## Locating the strain along [100] under uniaxial stress at which Be3CdHgSe5 (Imm2) reached the desired volume per atom

The question was at which strain along [100] under uniaxial stress the volume per atom of Be3CdHgSe5 (Imm2) would reach 21.19 Å³, within 0.03 Å³. Calculations with MACE-MPA-0+D3(BJ) in MACE were used to answer it. Only the settings -2.4, -1.2, 0, +1.2 and +2.4 % were open to calculation.

At 0 %, the first calculation yielded 21.07 Å³. The value obtained so far was too low. Since stretching a crystal usually gives it more volume, the next run used +1.2 %, which gave 21.20 Å³. It fell within the tolerance, so the search stopped at this point. Interpolating between the runs, exactly 21.19 Å³ would have been reached at about +1.11 %.